# Net spin moment per atom among crystals of space group Cm

The question here is which of 11 crystals of space group Cm reaches a net spin moment per atom of 1.4 μB, give or take 0.1 μB. We calculated the net spin moment per atom one candidate at a time, using PBE in VASP. Here are the densities of states near the Fermi level of all the candidates, as found in earlier calculations.

\begin{tabular}{lr}
\hline
candidate & DOS within 0.2 eV of the Fermi level (states/eV per atom) \\
\hline
FeCoPd2 & 0.827 \\
Y3TiO6 & 0.261 \\
NiSnBi2O6 & 0.036 \\
MnCoPd2 & 0.765 \\
MnFe5Ge2Sn2 & 0.533 \\
Zn2CdNiO4 & 0.296 \\
FeSnBi2O6 & 0.183 \\
Sc3FeBC3 & 0.494 \\
MnFe2CoB2 & 0.736 \\
Na2MnSnTe4 & 0.444 \\
Zn3CuO4 & 0.387 \\
\hline
\end{tabular}

Among crystals of space group Cm, earlier results show that a larger net spin moment per atom is mostly found where the density of states near the Fermi level is higher. This guided our choice.

1. First we calculated Y3TiO6: 0.1 μB.
2. The result is too low. FeCoPd2, with a density of states near the Fermi level of 0.827 states/eV per atom, is a candidate with a higher density of states near the Fermi level, and it gives 1.4 μB.

Since this is within the tolerance of the target, we can stop here.